The question considered here is which of 11 films with (0001) faces has a maximum atomic spin moment of 0.573 μB, within 0.090 μB. The maximum atomic spin moment is calculated for one candidate at a time with PBEsol in the unnamed code.

For each of the candidates, the density of states near the Fermi level is already known from previous calculations and is shown below.

```
candidate         crystal structure                     film  DOS within 0.2 eV of the Fermi level (states/eV per atom)
Ni(0001)                       R-3m                   12.0 Å                                                       1.83
InNi3(0001)                P6_3/mmc                   10.4 Å                                                       1.27
GaFe6Sn(0001)                     –   8 Å, Ga at the surface                                                       0.83
Ti20Al9Si6(0001)                  –  11 Å, Si at the surface                                                       0.96
Pr(0001)                          –   8 Å, Pr at the surface                                                       5.96
Ti3Mn3Sn2(0001)                   –   8 Å, Ti at the surface                                                       0.94
Co(0001)                        hcp                    9.9 Å                                                       0.95
Ti20Al9In6(0001)                  –  11 Å, In at the surface                                                       1.06
Fe3Sn(0001)                P6_3/mmc                    4.3 Å                                                       1.12
Fe6GeSn(0001)                     –   8 Å, Ge at the surface                                                       0.77
Mn3Ni3Sn2(0001)                   –   8 Å, Ni at the surface                                                       0.81
```

Within films with (0001) faces, earlier calculations show that a smaller maximum atomic spin moment mostly accompanies a higher density of states near the Fermi level. Candidates are chosen with this in mind.

Ti20Al9In6(0001) is calculated first and gives 0.326 μB. Since the value is too low, Fe6GeSn(0001) is calculated next, its density of states near the Fermi level (0.77 states/eV per atom) being lower. The result is 2.445 μB. As the result exceeds the target, the next candidate should have a higher density of states near the Fermi level. Ti20Al9Si6(0001), with 0.96 states/eV per atom, gives 0.581 μB. Since this result is within the tolerance, the crystal in question is the one looked for.